The task is to find, among 12 crystals that contain tungsten, one whose effective hole mass is 0.85 mₑ within 0.01 mₑ. Candidates are calculated one by one with r2SCAN, using VASP. For the structures themselves, a prior relaxation with PBE+D3(BJ) was used. The table that follows lists the band gap of each candidate, taken from earlier calculations.

| candidate | structure | band gap (eV) |
|---|---|---|
| W2Mo2SeS7 | Pm | 0.92 |
| WSeS | R3m | 0.95 |
| W4Se7S | P3m1 | 0.86 |
| WMoO4 | Cm | 0.89 |
| WTeS | C2/m | 0.82 |
| W2Se3S | Pmn2_1 | 0.96 |
| WMoSe4 | Pmma | 0.87 |
| WMoSeS3 | Cm | 0.94 |
| WMo3Se5S3 | P3m1 | 0.34 |
| W3MoSe2S6 | Cm | 0.90 |
| W4Se3S5 | Pm | 0.98 |
| WMoSe2S2 | Cm | 0.91 |

Among crystals that contain tungsten, a larger band gap has mostly gone together with a smaller effective hole mass in earlier results, and the search makes use of this. For W4Se7S, the first candidate, the calculation gives 0.90 mₑ. This is too high, so a crystal with a larger band gap comes next: WMoSe2S2, with 0.91 eV. It gives 0.73 mₑ. According to a straight line through the two most recent results, the target corresponds to a band gap of about 0.87 eV. Of the crystals not yet calculated, WMoSe4, with 0.87 eV, lies nearest, and it gives 0.84 mₑ. With this result inside the tolerance, the search among the crystals stops here.